Candidates are taken from 13 crystals that contain bromine and calculated one by one with VASP at the PBE+D3 level, until one has a band gap within 0.1 eV of 1.4 eV. The calculations use structures previously relaxed with PBE+D3(BJ). The candidates and their known mean atomic mass:

| candidate | mean atomic mass (u) |
|---|---|
| BiSb3S4Br4 (Pm) | 85.2 |
| Zn3CdBr2Cl6 (P3m1) | 56.8 |
| Au2IBr (Amm2) | 150.2 |
| Zn2BrCl3 (P3m1) | 52.8 |
| Bi4AsTe3SeBr (Cm) | 145.3 |
| Zn2AsBr (R3m) | 71.4 |
| MgZnBr4 (P2/m) | 68.2 |
| BiSBr (Pnma) | 107.0 |
| CaCdBr4 (P2/m) | 78.7 |
| Bi4AsSe4Br (C2/m) | 130.7 |
| Bi4BrCl3O4 (Amm2) | 90.5 |
| Cd2BrCl3 (P3m1) | 68.5 |
| CdGeBr2O2 (Pmm2) | 62.8 |

Among crystals that contain bromine, a higher mean atomic mass has mostly gone with a smaller band gap in earlier results, and the search uses this. Candidate 1: Bi4AsSe4Br, result 0.0 eV. The value is too low. Bi4BrCl3O4, whose mean atomic mass is lower at 90.5 u, is calculated next and gives 2.5 eV. Fitting a straight line to the last two points gives a mean atomic mass of about 108.2 u. BiSBr, at 107.0 u, is the nearest match left. It yields 1.9 eV. Status: no match. Expected mean atomic mass range, from the results so far and the search rule: 107.0 u to 130.7 u. Untried candidates in that range: none. Closest result: BiSBr, with 1.9 eV.